Matching a target density within a set of crystals of space group R3m that contain oxygen

This search asks which of 11 crystals of space group R3m that contain oxygen reaches a density of 5.282 g/cm³, within 0.200 g/cm³. The density is computed for a single candidate at each step, with PBEsol in VASP 6.6.1.

We already have the mean atomic mass for all candidates, as listed below.

| candidate | mean atomic mass (u) |
|---|---|
| NaNO3 | 17.0 |
| CsClO3 | 43.3 |
| HfZnO2F2 | 52.3 |
| Sr3VMnO8 | 38.2 |
| ScGaO3 | 32.5 |
| ScFeSb2O6 | 44.0 |
| MgCd2HgO4 | 64.2 |
| YGe3H3O6 | 31.2 |
| AlCdAuO4 | 57.2 |
| YZnFeO4 | 39.2 |
| KClO3 | 24.5 |

Among crystals of space group R3m that contain oxygen, a higher mean atomic mass has mostly gone with a higher density in earlier results, which helps us decide what to try. Our first calculation is for YGe3H3O6, and it gives a density of 3.691 g/cm³. We need to go up, so we try a higher mean atomic mass: CsClO3 at 43.3 u, which gives 3.727 g/cm³. The value falls short, so we look for a higher mean atomic mass. HfZnO2F2 has 52.3 u and gives 7.923 g/cm³. Drawing a straight line through the two latest results suggests a mean atomic mass of about 46.6 u. The closest remaining candidate is ScFeSb2O6 (44.0 u), which gives 5.305 g/cm³. With this result within the tolerance, we have found our crystal after four runs in total.